# Identification among crystals of two elements of a crystal with a given elastic constant C11

This entry records the search for a crystal, among 10 crystals of two elements, with an elastic constant C11 of 135.75 GPa, within 20.00 GPa. The elastic constant C11 is calculated with vdW-DF-C09 in SIESTA, one candidate at a time.

The following table lists the volume per atom of the candidates, taken from previous calculations.

| candidate | structure | volume per atom (Å³) |
|---|---|---|
| RuW | WC type | 14.7 |
| TiS2 | CdI2 type | 18.2 |
| LaCu | CsCl type | 22.4 |
| SnS2 | CdI2 type | 22.5 |
| Li3Bi | Fm-3m | 18.9 |
| FeNi3 | Cu3Au type | 10.6 |
| HgCl2 | R-3m | 24.6 |
| AgAu | P4/mmm | 17.1 |
| PtSe2 | CdI2 type | 20.5 |
| WO3 | ReO3 type | 13.9 |

Previous results for crystals of two elements suggest that the elastic constant C11 is mostly lower when the volume per atom is larger, and the candidates are chosen accordingly.

1. WO3 is taken as the starting candidate, and its elastic constant C11 is found to be 664.41 GPa.
2. That is too high, so the next candidate has a larger volume per atom: SnS2, at 22.5 Å³. It gives 129.07 GPa.

The deviation from the target is within the tolerance, which identifies this crystal as the one sought.